The question for ThSeO (P4/nmm) is this: at which share of Se replaced by S does its volume per atom come to 19.4 Å³, within 0.1 Å³? Calculations with SevenNet-0 in SevenNet will tell us. In answering this, we are restricted to the settings at which a run can be made, namely 0, 25, 50, 75 and 100 %.

We begin at 50 %, where the calculation yields 18.7 Å³.

This is too low, and a single run does not tell us which way to move, so we make a second run at 25 %. It gives 19.0 Å³.

Going on in the same direction, to 0 %, because the last step did not go far enough, we obtain 19.4 Å³.

This meets the target of 19.4 Å³ within the tolerance, which brings the search to an end.